Determination of the pressure at which InSbAsP (R3m) attains a specified Fermi velocity

The task is to find the pressure at which InSbAsP (R3m) has a Fermi velocity of 5.196 ×10⁵ m/s, to within 0.050 ×10⁵ m/s. The answer is sought through rev-vdW-DF2 calculations in VASP 6.6.1. Only the settings 0, 1, 2 and 4 GPa may be used for the runs.

At 0 GPa, the starting point, the result is 4.416 ×10⁵ m/s. The search began at the end of the range. That first value was too low. So the remaining settings all lie on one side. Next comes 1 GPa, which gives 4.903 ×10⁵ m/s. A linear estimate from the last two results places the target near 1.6 GPa. The closest setting that can be used is 2 GPa, which yields 5.185 ×10⁵ m/s. That result lies within the tolerance, and the search is complete.

The complete sequence of runs is tabulated below.

<table>
<tr><th>pressure (GPa)</th><th>mean Fermi velocity (×10⁵ m/s)</th></tr>
<tr><td>0</td><td>4.416</td></tr>
<tr><td>1</td><td>4.903</td></tr>
<tr><td>2</td><td>5.185</td></tr>
</table>